Which of the crystals of space group Cmmm has the wanted maximum zone-centre phonon frequency without LO shift

Which of 10 crystals of space group Cmmm has a maximum zone-centre phonon frequency without LO shift of 511.7 cm⁻¹, within 20.0 cm⁻¹? We calculate the maximum zone-centre phonon frequency without LO shift for one candidate at a time with PET-MAD-S 1.6 in UPET. For each candidate the volume per atom is already known from previous calculations, as shown below.

| candidate | volume per atom (Å³) |
|---|---|
| Al4CuPt | 16.627 |
| ZrTiSi2 | 16.291 |
| TiSiO4 | 9.072 |
| HfTiC | 14.562 |
| WMoSi4 | 13.295 |
| ZrSiO4 | 10.268 |
| Sc2InF9 | 16.826 |
| HfSiO4 | 10.102 |
| SnBrCl | 34.063 |
| Zr3NbN4 | 11.835 |

Earlier results for crystals of space group Cmmm suggest a rule. Those with a larger volume per atom mostly show a lower maximum zone-centre phonon frequency without LO shift, and this steers the choice. For Al4CuPt, the first candidate, the calculation gives 377.0 cm⁻¹. Since the value is below the target, the next choice is Zr3NbN4, whose volume per atom is smaller at 11.835 Å³. The result is 504.5 cm⁻¹. This crystal is the one that was looked for, and the search ends.